Searching among crystals that contain cobalt for a chosen density of states near the Fermi level

The target is a density of states near the Fermi level of 0.790 states/eV per atom, with a tolerance of 0.020 states/eV per atom, and the candidates are 10 crystals that contain cobalt. Their density of states near the Fermi level is calculated one by one with r2SCAN in the unnamed code. The geometries were taken from an earlier relaxation with PBE. The mean atomic mass of every candidate is already known and is listed in the following table.

| candidate | structure | mean atomic mass (u) |
|---|---|---|
| MnCo3 | Cmmm | 58 |
| Co3PdSi3Ge | R3 | 55 |
| Fe4Co3Ni | Im-3m | 57 |
| La2TiCoO6 | Fm-3m | 48 |
| Mn2Co3Ni2 | I4mm | 58 |
| Co2NiSi6 | P-3m1 | 38 |
| Al2CoRu | P4/mmm | 53 |
| Fe2Co5 | C2/m | 58 |
| Fe2Co3Pt3 | R3m | 109 |
| TiAl2CoCu2 | Amm2 | 48 |

Earlier results for crystals that contain cobalt indicate that a higher mean atomic mass mostly goes together with a higher density of states near the Fermi level. The choice of candidates was based on this. As a starting point, Co3PdSi3Ge is calculated, giving a density of states near the Fermi level of 0.426 states/eV per atom. With the result too low, MnCo3 is chosen next for its higher mean atomic mass of 58 u. It gives 0.738 states/eV per atom. This is too low, so a crystal with a higher mean atomic mass is tried next: Fe2Co3Pt3, whose mean atomic mass is 109 u. It gives 0.801 states/eV per atom. This crystal therefore meets the target of 0.790 states/eV per atom, and no further candidates need to be examined.